### Search among point defects in crystals that contain copper for a target maximum gap near the Fermi level

Among 9 point defects in crystals that contain copper, one with a maximum gap near the Fermi level of 1.02 eV, within 0.03 eV, was sought. Candidates were calculated one after another with LDA in CP2K. Each candidate's change in volume per atom, as obtained in earlier calculations, is given in the following table.

```
candidate   crystal structure                                                              defect  change in volume (%)
CuInS2                  P-4m2                                                              25% Zn                -3.508
Cu2HgSiSe4                I-4                                           B-doped, cell of 32 atoms                -2.480
AlCuSe2                 I-42d                                          Si-doped, cell of 32 atoms                 0.554
ZnCu2GeS4              Pmn2_1                                          Si-doped, cell of 32 atoms                -0.784
Zn2GaCuS4               I-42m                                                            6.25% Br                 2.600
YCuSO                    Pmm2  F-doped, +1.6% biaxial strain in the (001) plane, cell of 32 atoms                -0.795
Cu2HgGeS4              Pmn2_1                                          Si-doped, cell of 32 atoms                -0.852
Cu3TeS3Cl                 R3m                                          Br-doped, cell of 32 atoms                 0.724
Mg2InCuS4               I-42m                                          Ag-doped, cell of 32 atoms                 1.722
```

The choice of candidates followed a trend seen in earlier results for point defects in crystals that contain copper: where the change in volume per atom was larger, the maximum gap near the Fermi level was mostly larger as well.

First, Si-doped ZnCu2GeS4 was calculated. Its maximum gap near the Fermi level came out as 0.75 eV. The result lay below the target. The next candidate, Si-doped AlCuSe2, had a larger change in volume per atom (0.554 %) and gave 0.58 eV. Against expectation, Si-doped AlCuSe2 moved the result away from the target, showing that the change in volume per atom did not account for everything. The search continued. Since the value fell short of the target, Zn2GaCuS4 with 6.25% Br was chosen for its larger change in volume per atom of 2.600 %. Its result was 1.02 eV. This was the crystal sought, and the search for 1.02 eV ended after three runs.